**Which share of Se replaced by S gives Zn2TeSe (P-4m2) the wanted mean nearest-neighbour distance**

Finding the share of Se replaced by S at which the mean nearest-neighbour distance of Zn2TeSe (P-4m2) is 2.4440 Å, within 0.0040 Å, took several PET-OMAD-S calculations in UPET 0.3.1, which I describe below. Runs are possible only at 0, 25, 50, 75 and 100 %, so that is the set of settings to choose from.

To begin with I tried 75 %, which gave 2.4290 Å.

It was too low, and without a second point I had no idea which way to go, so I ran 50 % as well, giving 2.4414 Å.

Since this lies within the tolerance, the search was complete after two runs.